The search covers 13 crystals that contain aluminium, with the goal of a density of states near the Fermi level of 0.355 states/eV per atom within 0.010 states/eV per atom. One candidate at a time is calculated with r2SCAN, run in VASP. The crystal structures used here had been relaxed beforehand with rev-vdW-DF2. The following table lists the candidates together with their known mean atomic mass.

| candidate | structure | mean atomic mass (u) |
|---|---|---|
| AlB3Sb2N2 | Pmm2 | 41.4 |
| Al2B2PN3 | Pmm2 | 18.6 |
| Al2B2AsN3 | Pmm2 | 24.1 |
| Al2PN | P-3m1 | 24.7 |
| AlPd3Pb2Br2 | Imm2 | 115.1 |
| AlCuSe2 | Amm2 | 62.1 |
| AlBSbN | Pmm2 | 43.4 |
| AlCuTe2 | Amm2 | 86.4 |
| AlGaB2N4 | P3m1 | 21.8 |
| AlPN2 | Pmma | 21.5 |
| AlAuH4 | Cmmm | 38.0 |
| AlAgTe2 | R3m | 97.5 |
| Al2CuAg | P4mm | 56.3 |

The search is guided by a trend seen in earlier results for crystals that contain aluminium, where a higher mean atomic mass mostly comes with a higher density of states near the Fermi level.

We begin with Al2PN, for which the calculation gives 0.280 states/eV per atom. Since the last result is too low, AlBSbN is chosen next for its higher mean atomic mass of 43.4 u. The calculation gives 0.226 states/eV per atom. The calculation for AlBSbN did not follow the rule of thumb, as its result lies further from the target. The mean atomic mass is thus only a rough guide, and the search proceeds. As the result falls short of the target, we turn to a crystal with a higher mean atomic mass, namely AlAgTe2 (97.5 u), which yields 0.350 states/eV per atom. That value is close enough to the target of 0.355 states/eV per atom, so this crystal is the one sought.